### Strain along [0001] under uniaxial stress as a control parameter for the transverse strain of ZnGeN2 (R3m)

The aim was to identify the strain along [0001] under uniaxial stress at which ZnGeN2 (R3m) has a transverse strain of -0.329 %, within 0.040 %. To this end, PBE calculations were carried out with CP2K. The available settings are restricted to -2, -1, +1 and +2 %.

The first calculation, performed at -2 %, yielded 0.404 %. The value obtained so far was too high. Since a crystal that is stretched in one direction usually shrinks across it, the search moved to +1 %, which gave -0.185 %. A linear estimate based on the last two results places the target near +1.7 %. The closest available setting is +2 %, at which -0.355 % was obtained. With this value, the target is reproduced within the tolerance, and the search was terminated.

The table below gives all of the preceding runs, arranged in the order of their execution.

| strain (%) | transverse strain (%) |
|---|---|
| -2 | 0.404 |
| 1 | -0.185 |
| 2 | -0.355 |